This page tracks a search through 11 crystals of space group P4_2/mnm for an elastic constant C44 of 86.60 GPa within 3.00 GPa, with each candidate calculated separately in MACE at the MACE-MPA-0 level. The table below collects the volume per atom for every candidate, taken from earlier calculations.

```json
[
  {"candidate": "HfO2", "volume per atom (Å³)": 12.737},
  {"candidate": "CdBi2O6", "volume per atom (Å³)": 14.681},
  {"candidate": "MgCu4P2", "volume per atom (Å³)": 13.824},
  {"candidate": "CaTa2O6", "volume per atom (Å³)": 12.960},
  {"candidate": "AlW2", "volume per atom (Å³)": 15.292},
  {"candidate": "ZrO2", "volume per atom (Å³)": 13.331},
  {"candidate": "K3PtO2", "volume per atom (Å³)": 22.872},
  {"candidate": "MgAs2O6", "volume per atom (Å³)": 9.914},
  {"candidate": "SnO2", "volume per atom (Å³)": 12.534},
  {"candidate": "Ni2TeO6", "volume per atom (Å³)": 10.802},
  {"candidate": "TiO2", "volume per atom (Å³)": 10.679}
]
```

Among crystals of space group P4_2/mnm, a larger volume per atom has mostly gone together with a lower elastic constant C44 in earlier results. We use this to choose the next candidate. The first candidate is HfO2, and its elastic constant C44 comes out as 108.35 GPa. That is too high, so a crystal with a larger volume per atom is next: CdBi2O6, whose volume per atom is 14.681 Å³. It gives 38.36 GPa. The linear estimate from the last two results is a volume per atom of about 13.341 Å³, so we take ZrO2, whose volume per atom of 13.331 Å³ is nearest among those left. It gives 86.98 GPa. That matches the target of 86.60 GPa closely enough, and this crystal is the one the search was after.